## Target volume per atom of VWCN (R3m): search over strain along [0001] under uniaxial stress

Sought: the strain along [0001] under uniaxial stress that gives VWCN (R3m) a volume per atom of 9.90 Å³, within 0.01 Å³. All runs were made with PW91 in VASP. No settings other than -2, -1, 0, +1 and +2 % were considered in the calculations.

The search is started at 0 %, where 9.95 Å³ is obtained.

The next run used -1 %, which gave 9.90 Å³. This setting was chosen on the side indicated by physics, since stretching a crystal usually gives it more volume and the preceding value was too high. The deviation from the target is within the tolerance. The search was therefore closed.